Finding a target minimum direct gap among crystals that contain scandium

Calculations with PBEsol in VASP, done one candidate at a time, were used to find which of 16 crystals that contain scandium has a minimum direct gap of 3.24 eV, within 0.10 eV. Known formation energies from earlier calculations, per candidate:

```
candidate,structure,formation energy (eV/atom)
Sc2AlGaN4,C2/m,-1.3809
Ca2ScAsO6,I4/m,-2.7426
LaSc2S4Cl,P4/mmm,-1.9394
Sc2Ti2O7,Fd-3m,-3.3045
ScInO3,C2/m,-2.5828
ScGa2InN4,P4mm,-0.5231
Y3ScO6,P3m1,-3.6048
ScAlGa2N4,R3m,-0.9236
YScGaN3,I4mm,-1.2554
LaSc2S4Br,P4/mmm,-1.8847
YSc5InN7,Cm,-1.7033
LuY2ScO6,I-42m,-2.9993
Sc2ZnSnO6,P-6m2,-2.4534
CaSc2ZrO6,P2_1/c,-3.3312
Y3Sc4InN8,Pmmm,-1.6548
ScIn5N6,R3,-0.3125
```

In crystals that contain scandium, the formation energy and minimum direct gap have mostly moved in opposite directions in earlier results: a higher formation energy, a smaller minimum direct gap. That is used to pick the next candidate.

I started with Y3ScO6. Result: 4.14 eV.

Too high, so next a crystal with a higher formation energy: Ca2ScAsO6 (-2.7426 eV/atom), which gives 3.27 eV.

That is close enough to 3.24 eV to be within the tolerance, so this crystal is the one sought.